### WSiGeO6 (P2): density against biaxial strain in the (001) plane

Goal: the biaxial strain in the (001) plane where WSiGeO6 (P2)'s density comes to 4.49 g/cm³, within 0.01 g/cm³. Calculations are done with PET-MAD-S 1.6 in UPET. We can run the calculation at -2, -1, 0, +1 and +2 % only.

First run: 0 %. Result: 4.51 g/cm³. So far the value is too high. Since stretching a crystal usually lowers its density, we move to +1 %. The result is 4.46 g/cm³. No available setting hits 4.49 g/cm³. It lies between the results for 0 % and +1 %, and both are outside the tolerance. The best is 0 %, with 4.51 g/cm³. A straight line between the two results gives about +0.4 %.